For Ga5Sb3As2 (R3m), the question is which strain along [0001] under uniaxial stress gives a density of 5.604 g/cm³, to within 0.010 g/cm³. It is answered with r2SCAN+D3(BJ) calculations in VASP. No settings other than -3, -1.5, 0, +1.5 and +3 % are available for calculation.

First run: 5.510 g/cm³ at 0 %. Because stretching a crystal usually lowers its density, a value that is too low points towards -1.5 %. That setting yields 5.560 g/cm³. From the last two runs, a linear estimate places the target at roughly -2.8 %. The run at -3 %, the nearest setting, yields 5.610 g/cm³. This is within the tolerance, so the search ends.